Screening crystals that contain ruthenium for a given maximum zone-centre phonon frequency without LO shift

My goal was to find, among 15 crystals that contain ruthenium, one whose maximum zone-centre phonon frequency without LO shift comes to 319 cm⁻¹ within 20 cm⁻¹. I ran SevenNet-0 calculations in SevenNet 0.13.0 for one candidate at a time. Here is the mean nearest-neighbour distance for each candidate, taken from earlier calculations:

| candidate | mean nearest-neighbour distance (Å) |
|---|---|
| NiAgRu2 (P4mm) | 2.5866 |
| NbAl2Ru (I-4m2) | 2.7566 |
| TaRu3 (Cu3Au type) | 2.7617 |
| AlRu (CsCl type) | 2.6043 |
| TiNbRu2 (Heusler) | 2.7168 |
| Ca2RuSnO6 (I4/m) | 2.1062 |
| ZrRuPb2O6 (I4/m) | 2.1413 |
| HfRuSnPbO6 (F-43m) | 2.1703 |
| NiPdRu2Si4 (Pm) | 2.4145 |
| TiRuCN (R3m) | 1.9610 |
| Cr2RuMoN4 (Pmm2) | 2.0634 |
| Al4CoNiRu2 (R-3m) | 2.5229 |
| ZrRuPb2O6 (C2/m) | 2.1382 |
| YRuBi (half-Heusler) | 2.8723 |
| Ba3Ru2O7 (I4/mmm) | 2.2282 |

I chose with one rule in mind: for crystals that contain ruthenium, earlier results show the mean nearest-neighbour distance and the maximum zone-centre phonon frequency without LO shift mostly move in opposite directions, so a larger mean nearest-neighbour distance points to a lower maximum zone-centre phonon frequency without LO shift.

For ZrRuPb2O6 (I4/m), my first calculation, I got 690 cm⁻¹. The result exceeded the target, and a candidate with a larger mean nearest-neighbour distance was chosen, AlRu at 2.6043 Å. This gave 196 cm⁻¹. Following a straight line through the last two results, the target lies at a mean nearest-neighbour distance of about 2.4890 Å. The nearest crystal left is Al4CoNiRu2 (2.5229 Å), and its result was 314 cm⁻¹. So this one fits, and I did not need to look further.